Among 15 crystals that contain tungsten, one is sought whose formation energy equals -0.473 eV/atom to within 0.080 eV/atom. Calculations with PBEsol in VASP 6.6.1 are made for a single candidate at a time. The mean nearest-neighbour distance of each candidate is known from earlier calculations and is listed below.

```
candidate     structure  mean nearest-neighbour distance (Å)
CrWMo2O12            P4                                1.762
ScHfW2Mo2          Imm2                                2.802
NiPtW2             Pmmm                                2.607
Hf2W               Fmmm                                2.760
Ta5Pt2W           P-4m2                                2.620
BaCaW2S6         P4/mmm                                2.526
TiCu2W           P4/mmm                                2.677
CoIr3W2            R-3m                                2.540
AlInAg2W4O16         P2                                1.891
TiW2CN2              Cm                                2.147
HfTiW2Mo2          Imm2                                2.774
TiAlWC            P-6m2                                2.268
WP            NiAs type                                2.449
WMo2N3               Cm                                2.154
WN                 C2/m                                2.069
```

The choice is guided by earlier results for crystals that contain tungsten, in which a larger mean nearest-neighbour distance usually accompanies a higher formation energy.

The search starts with AlInAg2W4O16, which gives -1.965 eV/atom. The value falls short of the target, so the next candidate should have a larger mean nearest-neighbour distance. NiPtW2, at 2.607 Å, gives -0.078 eV/atom. A straight line through the two most recent results gives an estimated mean nearest-neighbour distance of 2.457 Å for the target. WP, whose mean nearest-neighbour distance of 2.449 Å is the nearest available, gives -0.418 eV/atom. With this the search is complete after three runs: this is the crystal required.